Among 8 films that contain sulfur, we want one whose electron affinity is 4.56 eV, within 0.03 eV. The electron affinity comes from PBE+D3 calculations in VASP, one crystal at a time. The crystal structures were relaxed beforehand with another method, PBEsol. We already know the band gap of every candidate from earlier calculations:

```
candidate         crystal structure    film  band gap (eV)
AlAgS2(11-20)                  P3m1  15.7 Å           1.61
Cd5TeSe2S2(100)               I-4m2   8.6 Å           1.13
AlInS3(11-20)                   R3c  12.6 Å           1.10
ZnS(10-10)                 wurtzite   6.6 Å           2.45
Cd2HgSeS2(11-20)               P3m1   4.2 Å           1.75
SnS2(001)                     Fd-3m   5.2 Å           1.33
CdSO4(100)                   Pmn2_1   6.5 Å           3.09
Zn2CdHgS4(010)                   Cm   7.9 Å           1.85
```

Among films that contain sulfur, the electron affinity is mostly smaller where the band gap is larger. This is known from earlier results. We choose candidates with it in mind.

For ZnS(10-10), the first candidate, the electron affinity is 3.48 eV. This is too low. So we pick a crystal with a smaller band gap: AlInS3(11-20), with 1.10 eV. It gives 5.02 eV. The linear estimate for the band gap is about 1.50 eV. No crystal left matches it exactly. AlAgS2(11-20) comes closest with 1.61 eV and gives 4.14 eV. A straight line through the last two results puts the target at a band gap of about 1.37 eV. Of the crystals left, SnS2(001) comes nearest, with 1.33 eV. It gives 4.55 eV. This value is close enough to 4.56 eV. We have found our crystal.